The question here is at which shear strain between [1-100] and [0001] the mean nearest-neighbour distance of Co3Cu (P-6m2) reaches 2.4184 Å, within 0.0010 Å, and calculations with PBEsol in SIESTA are used to answer it. It should be kept in mind that the available settings are restricted to 0, +1.12, +2.25 and +3.38 %, and no calculation can be performed between or beyond them.

We begin at 0 %, where the calculation gives 2.4305 Å.
The search began at an end of the available settings, where the result proved too high. With every remaining option on the opposite side, the natural next step was +1.12 %, and it produced 2.4258 Å.
Taking the last two results as lying on a straight line gives an estimate of about +2.9 % for the target. The closest setting available is +3.38 %, where the calculation gives 2.4160 Å.
The results at +1.12 % and +3.38 % enclose the target, and the run at +2.25 %, between these settings, gives 2.4210 Å.
Between +2.25 % and +3.38 % there is no further setting to try, and neither of them brings the result within the tolerance of the target. The closest approach is that of +3.38 %, which gives 2.4160 Å. If the result varied linearly between the two, it would reach 2.4184 Å at about +2.8 %.

The table below summarises the full sequence of runs just described, from the first to the last.

| strain (%) | mean nearest-neighbour distance (Å) |
|---|---|
| 0 | 2.4305 |
| 1.12 | 2.4258 |
| 3.38 | 2.4160 |
| 2.25 | 2.4210 |